Which of the crystals of space group P3m1 has the wanted elastic constant C33

Problem: which of 14 crystals of space group P3m1 has an elastic constant C33 of 450.76 GPa, within 10.00 GPa? I calculate the elastic constant C33 with PET-OMat-S in UPET, one candidate at a time.

The table below shows the volume per atom for every candidate, taken from earlier calculations.

```
candidate   volume per atom (Å³)
TiSnPbC                    21.45
ScAl2InN4                  12.93
BaSrZnAs2                  30.16
Co5Ni4Ag                   11.57
InAuSb2                    33.07
Ta3NbC2N2                  13.79
HfTi2W3N6                  10.34
GaAuBi2                    33.58
Hf3NbFe8                   13.72
CuAuSn2                    21.60
ScAlIn2As4                 27.88
Zn8Se3S5                   21.45
AlB3P2N2                   10.08
AlCoCu2                    12.25
```

I choose using a trend from earlier results for crystals of space group P3m1: where the volume per atom is larger, the elastic constant C33 is mostly lower.

For GaAuBi2, my first candidate, I obtain 69.98 GPa.

To bring the value up I need a smaller volume per atom, so I calculate Ta3NbC2N2 (13.79 Å³) and find 324.97 GPa.

Too low. I move to a smaller volume per atom and choose AlB3P2N2 (10.08 Å³), which gives 444.51 GPa.

The result is within the tolerance, so this is the crystal I wanted.